Calculations with PBEsol in Quantum ESPRESSO are used to determine the pressure at which HgSO4 (F-43m) reaches an effective hole mass of 4.70 mₑ, allowing a deviation of 0.08 mₑ. The geometries were not relaxed anew here, but taken from an earlier relaxation with PBE. Calculations are available only at 2, 4, 6 and 8 GPa, so the answer can be given only in terms of these settings.

The first setting tried is 6 GPa, which gives 4.50 mₑ. With the value too low and only one point available, it is unclear which way the setting should move, so a further run is made at 2 GPa, where the result is 5.50 mₑ. The target therefore lies between the results at 2 GPa and 6 GPa, so the next run is made at 4 GPa, between the two, and gives 4.92 mₑ. At this point the search stops without success. The results for 4 GPa and 6 GPa enclose the target of 4.70 mₑ, yet these neighbouring settings both miss the tolerance. Of the two, 6 GPa comes closest with 4.50 mₑ, and a linear estimate between them puts the target at approximately 5.0 GPa.